## A worked search: longitudinal speed of sound across crystals that contain tungsten

Which crystal should we pick? The candidates are 12 crystals that contain tungsten. The goal is a longitudinal speed of sound of 5.2 km/s, within 0.1 km/s. We compute the longitudinal speed of sound of each candidate separately, with PET-OMAD-S in UPET. Earlier calculations give the volume per atom of each candidate. They are listed below.

```
candidate   structure  volume per atom (Å³)
HfTa2W2C5        C2/m                 10.87
TaWB2            R-3m                 11.37
W3Mo5N8         P-6m2                  9.90
Ti2WSi2Ge4         C2                 14.67
Al2W3Mo3          R32                 15.04
TaNbW2C2N2         Pm                 10.50
NbWSi4           Cmme                 13.88
Ta2WMoN4         P3m1                 10.28
WMo6             C2/m                 15.39
Nb2WMoAs4        Pmm2                 16.42
Ta5Pt2W         P-4m2                 16.63
NbW3Si8          P2/m                 13.62
```

We can use a trend seen in crystals that contain tungsten. Those with a larger volume per atom mostly have a lower longitudinal speed of sound.

Candidate one is Al2W3Mo3, with a result of 5.8 km/s.

Too high, so the next pick has a larger volume per atom. That is Nb2WMoAs4, at 16.42 Å³, and it comes out at 5.5 km/s.

Since the value exceeds the target, the next candidate should have a larger volume per atom. This is Ta5Pt2W, at 16.63 Å³, which yields 4.4 km/s.

After three runs, the search stops here. The results so far and the search rule point to a volume per atom between 16.42 Å³ and 16.63 Å³. None of the untried candidates has a value in that range. The closest result was that of Nb2WMoAs4, at 5.5 km/s.